### Finding the thickness of a film with (11-20) faces that gives AlB2 (P6/mmm) a wanted mean nearest-neighbour distance

The task: find the thickness of a film with (11-20) faces at which AlB2 (P6/mmm) has a mean nearest-neighbour distance of 1.9096 Å, to within 0.0005 Å. Each run is a PBEsol calculation in GPAW 26.7.0. The choice is limited to 6, 7.5, 9 and 10.5 Å, the only settings at which runs can be made.

A first run at 9 Å gives 1.9136 Å. That is too high, and one run does not show which way to go, so we try 7.5 Å. It gives 1.9099 Å. This is within the tolerance, so the search stops here.